# Screening of crystals that contain indium for a given band gap

Calculations with HSE06 in VASP are made for one candidate at a time to find which of 13 crystals that contain indium has a band gap of 1.08 eV to within 0.08 eV. The geometries were taken from a previous relaxation with r2SCAN. The known mean atomic mass of each candidate is listed below.

```
candidate           mean atomic mass (u)
In4SbAs3 (Amm2)                    100.7
InAu3Bi2 (I4/mmm)                  187.3
InBi (P2/m)                        161.9
GaInBi2 (P3m1)                     150.6
InAu3BiSb (Cmme)                   172.7
MgIn4HgS8 (F-43m)                   67.2
AlGaIn2As4 (P-42m)                  78.3
AlGa2In2P5 (R3m)                    55.1
In2CuAsSe2 (I-4m2)                  87.7
KHf2InO6 (P4/mmm)                   60.7
YSc4InN6 (P2/m)                     39.0
Al2InSbP2 (Cm)                      58.7
ScInN2 (Cm)                         46.9
```

Guiding rule, from earlier results for crystals that contain indium: the mean atomic mass and the band gap mostly move in opposite directions, so a higher mean atomic mass points to a smaller band gap.

Starting with AlGa2In2P5, the calculated band gap is 1.77 eV.

The result is too high. In4SbAs3, with a higher mean atomic mass (100.7 u), follows and gives 0.00 eV.

Fitting a straight line to the last two results gives a mean atomic mass near 72.9 u. AlGaIn2As4, with 78.3 u, is closest among those left and returns 1.12 eV.

This is the crystal that was looked for, and the search ends.